At which share of Ti replaced by Hf does the lattice parameter a of TiSi2 (Fddd) come to 4.945 Å, to within 0.010 Å? This question is addressed through PET-OMat-S calculations carried out in UPET 0.3.1. Calculations can be carried out only at the following settings: 0, 25, 50, 75 and 100 %.

The initial run was made at 75 % and produced 5.012 Å.
This value is too high, and a single run does not show in which direction to proceed. A second run was therefore made at 50 %, giving 4.946 Å.
The search is therefore complete, having required two runs in total.